We want the pressure that brings the minimum direct gap of CsGeI2Br (Pmmm) to 1.744 eV. A deviation of up to 0.020 eV is accepted. The runs use PBE, in GPAW. The available settings are 0, 0.5, 1 and 2 GPa. No others can be run.

At 0 GPa, the starting point, the value is 1.885 eV. Starting at an extreme setting gave a value that was too high. Only one direction is now open. The next run uses 0.5 GPa and returns 1.842 eV. On a straight line through the last two results, the target lies at about 1.64 GPa. At 2 GPa, the nearest available setting, we get 1.708 eV. Since the target falls between the values at 0.5 GPa and 2 GPa, we pick 1 GPa next. It yields 1.795 eV. We stop here with no setting found. Between the neighbours 1 GPa and 2 GPa, the results straddle 1.744 eV. Neither is within the tolerance. 2 GPa is nearest, giving 1.708 eV. A straight line through both results hits the target at around 1.59 GPa.

The runs above are summarised in the table that follows, in the order in which they were made.

| pressure (GPa) | minimum direct gap (eV) |
|---|---|
| 0 | 1.885 |
| 0.5 | 1.842 |
| 2 | 1.708 |
| 1 | 1.795 |